**Finding the biaxial strain in the (001) plane that gives ZnCdCu4Sn2S8 (C2) the wanted band gap**

This entry searches for the biaxial strain in the (001) plane at which the band gap of ZnCdCu4Sn2S8 (C2) is 1.396 eV, allowing 0.002 eV. HSE06 calculations in VASP supply the values. For reference, the settings that can be run are -2, -1, 0, +1 and +2 %. Values in between cannot be computed directly.

I start at +1 %, which gives 1.346 eV. That is too low. With one run it is not yet clear which way to go, so a second run is made at −1 %. It gives 1.396 eV. With this result inside the tolerance, the search is complete after two runs.